The question for TaPtIrW (Pmm2) is at which pressure its volume per atom reaches 15.207 Å³, within 0.030 Å³. We are answering it with PBE calculations in ABINIT 10.8.3. The available settings are 0, 4, 8 and 12 GPa, and nothing in between can be run.

At 0 GPa, the starting point, the result is 15.791 Å³.

So far the result is too high. Since pressure lowers the volume per atom, we moved to 4 GPa next, and that gave 15.579 Å³.

A straight line through the last two runs reaches the target at about 11.0 GPa. The nearest setting we can use is 12 GPa, which gives 15.197 Å³.

That is within the tolerance, so the search ends here after three runs.